Finding the biaxial strain in the (110) plane that gives BaTiO3 (cubic perovskite) a wanted effective electron mass

Question: at what biaxial strain in the (110) plane is the effective electron mass of BaTiO3 (cubic perovskite) equal to 0.658 mₑ, within 0.005 mₑ? Method: GLLB-SC calculations with GPAW 26.7.0. The crystal structures were relaxed beforehand with another method, PBEsol. Keep in mind that runs can be done at -4.5, -3, -1.5 and 0 % and nowhere in between.

Start with 0 %: the result is 0.754 mₑ. The first result, taken at an end of the range, was too high. That leaves settings on one side only, so we go on with -1.5 %, which yields 0.728 mₑ.

Draw a straight line through the last two results: it hits the target near -5.5 %. The nearest setting we can use is -4.5 %, and it gives 0.658 mₑ. That is close enough to the target of 0.658 mₑ, and we are done after three runs.